The aim is to find the biaxial strain in the (0001) plane at which NbWS4 (P-6m2) has an in-plane stress of 1.9 GPa, to within 0.4 GPa. The runs use rev-vdW-DF2 in VASP 6.6.1. Only a fixed set of settings can be run here: -1.6, -0.8, +0.8 and +1.6 %.

At +1.6 %, the result is 4.0 GPa. So far the result is too high. We know that more stretching needs more tensile stress. That points to -0.8 %, which gives -2.2 GPa. A straight line through the last two runs reaches the target at about +0.79 %. The nearest available setting is +0.8 %, which gives 2.1 GPa. Close enough to the target of 1.9 GPa. The search ends after three runs.